Here we search 13 crystals of three elements for an effective electron mass of 0.31 mₑ, allowing 0.06 mₑ. The calculations use r2SCAN in VASP 6.6.1 and treat one candidate at a time. Earlier calculations provide the minimum direct gap of every candidate, which we collect here.

| candidate | structure | minimum direct gap (eV) |
|---|---|---|
| BaTiO3 | P3m1 | 2.38 |
| Ca3ZnO4 | R-3m | 3.93 |
| CsCu2Br3 | Cmcm | 1.90 |
| BaBrF | P4/nmm | 5.41 |
| Si3SnO8 | P2/m | 3.91 |
| TiGeO4 | P2_1/c | 1.95 |
| HgPb5S6 | P-6m2 | 1.53 |
| Rb3NbO8 | I-42m | 3.51 |
| Cs2SiF6 | Fm-3m | 8.13 |
| Ga2HgSe4 | I-4 | 1.38 |
| Al2Ga3As5 | R3m | 1.32 |
| Ge2Bi2Se5 | Cm | 0.60 |
| Si2CO6 | C2 | 7.28 |

Among crystals of three elements, a larger minimum direct gap has mostly gone together with a larger effective electron mass in earlier results. This helps us decide which candidate to try next. The first candidate is BaTiO3, and its effective electron mass comes out as 1.63 mₑ. This is too high, so we turn to a crystal with a smaller minimum direct gap: Al2Ga3As5, whose minimum direct gap is 1.32 eV. It gives 0.08 mₑ. A linear estimate gives a minimum direct gap of about 1.48 eV. Among the remaining candidates, HgPb5S6 comes closest at 1.53 eV. It gives 0.35 mₑ. This is close enough to the target, so we have found the crystal in question.